This search asks which of 12 crystals of space group R-3m that contain oxygen has a density of 5.02 g/cm³ to within 0.20 g/cm³. Candidates are calculated one by one with MACE-MPA-0, using MACE. The known mean atomic mass of each candidate is given in the following table.

```
candidate   mean atomic mass (u)
LaOF                          58
Y4Ti3SnO14                    38
Sc3NO3                        28
AlInCu2O4                     42
YAuO2                         79
CuAg7O4                       74
NbGeO4                        38
Ba2HgB2O6                     54
LaAuO2                        92
ScAl2CNO                      23
GaCuO2                        41
ZnNiO2                        39
```

The choice is guided by a trend seen in earlier results for crystals of space group R-3m that contain oxygen: a higher mean atomic mass mostly means a higher density.

1. We start with Sc3NO3, which gives 3.71 g/cm³.
2. Since the value is too low, we move to Ba2HgB2O6, which has a higher mean atomic mass (54 u). The result is 6.08 g/cm³.
3. A straight line through the last two results puts the target at a mean atomic mass of about 42 u. Of the crystals left, AlInCu2O4 comes nearest, at 42 u, and gives 5.63 g/cm³.
4. This is too high, so we go to a crystal with a lower mean atomic mass: Y4Ti3SnO14, whose mean atomic mass is 38 u. It gives 5.16 g/cm³.

So this is the crystal that matches the target of 5.02 g/cm³, and the search ends.